For CoNiSi4 (P4/mmm), we seek the biaxial strain in the (001) plane giving an in-plane stress of 0.813 GPa, with a tolerance of 0.300 GPa, from CHGNet 0.3.0 calculations carried out in the chgnet package. Calculations are available only at -3, -1.5, +1.5 and +3 %.

The calculation at -3 %, the starting point, gives -3.495 GPa. The value so far is too low. Since more stretching needs more tensile stress, the next run used -1.5 %, which gave -1.732 GPa.

A straight line through the last two runs reaches the target at about +0.7 %. The nearest available setting, +1.5 %, gives 0.645 GPa. With this, the search for 0.813 GPa is complete after three runs.